# Tuning the volume per atom of ZrTa2C3 (P-3m1) by biaxial strain in the (0001) plane

We want the biaxial strain in the (0001) plane at which ZrTa2C3 (P-3m1) has a volume per atom of 11.639 Å³, to within 0.030 Å³. The runs below use PBEsol in Quantum ESPRESSO. Keep in mind that the calculations are available at 0, +1.2, +2.4 and +3.6 % and at no other settings.

Run 1 is at +2.4 % and yields 11.834 Å³. At this point the result is too high. It is known that stretching a crystal usually gives it more volume. Following that, the next run uses +1.2 %, and the value there is 11.651 Å³. This falls inside the tolerance, so no further runs are needed. In total the search took two runs.